### Finding a crystal with a given band gap among crystals that contain rubidium

In this example we search among 14 crystals that contain rubidium. The goal is a band gap of 1.390 eV, within 0.200 eV. We run MS2 calculations in GPAW 26.7.0, one candidate after another. Before these calculations, the structures were relaxed. The method used for that step was PBEsol.

Before starting, look at the mean atomic mass. The table gives it for all candidates.

| candidate | mean atomic mass (u) |
|---|---|
| RbSbF6 (R-3) | 40 |
| RbLuO2 (R-3m) | 73 |
| Rb2SnCl6 (Fm-3m) | 56 |
| Rb2KCrF6 (Fm-3m) | 38 |
| RbBSe3 (P2_1/c) | 67 |
| Rb2AgSbI6 (P4/mmm) | 116 |
| RbKAl2F8 (Cmmm) | 28 |
| Rb2GaAuF6 (Fm-3m) | 55 |
| RbInBr4 (P2_1/c) | 87 |
| Rb2ClF (P4/mmm) | 56 |
| CsRbO2 (Imm2) | 63 |
| Rb2KFeF6 (Fm-3m) | 38 |
| RbTlBr4 (P2_1/c) | 102 |
| RbYS2 (R-3m) | 60 |

For crystals that contain rubidium, a higher mean atomic mass mostly goes with a smaller band gap. Earlier results show this. It helps us pick the next candidate. The first candidate is Rb2ClF. Its band gap comes out as 5.349 eV. The target is lower than this. We move to a crystal with a higher mean atomic mass. That is RbTlBr4, at 102 u. The result is 1.251 eV. This crystal fits. The search is over.